Finding the strain along [100] under uniaxial stress at which CeHf3Si4 (Pm) reaches a target transverse strain

At which strain along [100] under uniaxial stress does the transverse strain of CeHf3Si4 (Pm) reach 0.127 %, within 0.030 %? Runs with r2SCAN in VASP 6.6.1 answer this. The available settings are -1, -0.5, +0.5 and +1 %. No other setting can be run.

First, -1 %: the run gives 0.260 %.

It is known that a crystal that is stretched in one direction usually shrinks across it. Because the current value is too high, the next run used +0.5 % and obtained -0.126 %.

A straight line through the last two runs reaches the target at about -0.48 %. The nearest available setting, -0.5 %, gives 0.129 %.

This is within the tolerance. The search is complete after three runs.